To find which of 9 crystals of space group Cm that contain tin has a transverse speed of sound of 4.055 km/s, within 0.070 km/s, we run GFN1-xTB calculations in tblite on one candidate at a time.

Here is the mean nearest-neighbour distance of each candidate, as found in earlier calculations.

```
candidate,mean nearest-neighbour distance (Å)
Si5SnC6,1.9243
Ge3Sn,2.5034
Si2Ge3Sn,2.4680
Si8Ge3Sn,2.4303
Si7Ge4Sn3,2.4501
Si11Sn,2.4211
SiGe2Sn3,2.5271
Si3Ge4Sn3,2.5095
Ge7Sn,2.4976
```

Earlier results for crystals of space group Cm that contain tin show that those with a larger mean nearest-neighbour distance mostly have a lower transverse speed of sound. We use this to guide the choice. The first candidate is Si8Ge3Sn, with a transverse speed of sound of 3.264 km/s. Too low. We pick a crystal with a smaller mean nearest-neighbour distance, Si11Sn (2.4211 Å), and get 4.036 km/s. This is the crystal we were looking for.